### Finding a crystal with a set mean nearest-neighbour distance among crystals that contain arsenic

We are looking among 14 crystals that contain arsenic for one with a mean nearest-neighbour distance of 2.6093 Å, to within 0.0100 Å. Each candidate is calculated separately with GFN1-xTB in tblite.

Below is the mean atomic mass of each candidate, known before the search starts.

| candidate | structure | mean atomic mass (u) |
|---|---|---|
| Al4SbAs2P | P-42m | 51 |
| Al3GaAs3P | Pmm2 | 51 |
| Al8As7P | Pmm2 | 48 |
| Al4In3As3P4 | R3m | 57 |
| Ga3BAs4 | P3m1 | 65 |
| Al4AsP3 | I-42m | 34 |
| Al3GaAs2P2 | R3m | 45 |
| In4SbAs2P | P3m1 | 95 |
| AlGa4As4P | I-4m2 | 64 |
| B4As2PN | P-42m | 30 |
| Al5AsP3N | Imm2 | 32 |
| Al3BAs4 | P-43m | 49 |
| In6SbAs2P3 | P31m | 88 |
| Ga4SbAs2P | I-42m | 73 |

Earlier results for crystals that contain arsenic show that those with a higher mean atomic mass mostly have a larger mean nearest-neighbour distance. We use this to guide the choice among the candidates.

For Al8As7P, the first candidate, the mean nearest-neighbour distance is 2.4021 Å.

Too low. The next candidate is Ga4SbAs2P, with a higher mean atomic mass of 73 u, and it gives 2.4850 Å.

Since we fell short, we look for a higher mean atomic mass. In6SbAs2P3, at 88 u, gives 2.6058 Å.

That is within the tolerance, so this is the crystal we were looking for.